## A survey of crystals of space group P-6m2 for a prescribed elastic constant C11

The search covers 11 crystals of space group P-6m2, of which one with an elastic constant C11 of 199.57 GPa, to within 6.00 GPa, is required. Each candidate is calculated individually with rVV10 in the unnamed code. The candidates, together with their mean nearest-neighbour distances from earlier calculations, are listed below.

| candidate | mean nearest-neighbour distance (Å) |
|---|---|
| NbSbSe4 | 2.755 |
| W3MoS8 | 2.439 |
| W3MoSe8 | 2.572 |
| WMoTe4 | 2.767 |
| W3MoO8 | 2.063 |
| TaWS4 | 2.469 |
| GaInSeS | 2.545 |
| W3MoTe8 | 2.767 |
| ReSeS | 2.494 |
| NbReMo2S8 | 2.449 |
| NbSbS4 | 2.607 |

Previous results for crystals of space group P-6m2 indicate that the elastic constant C11 is mostly lower where the mean nearest-neighbour distance is larger. This relation informs the selection. For ReSeS, the first candidate, the calculation yields 42.31 GPa. The result lies below the target. A candidate with a smaller mean nearest-neighbour distance is therefore selected, namely W3MoO8, at 2.063 Å, and its calculation yields 490.93 GPa. Being too high, this value points to a crystal with a larger mean nearest-neighbour distance. TaWS4, with 2.469 Å, is calculated next and gives 202.34 GPa. The result matches the target of 199.57 GPa, so this crystal is the one sought.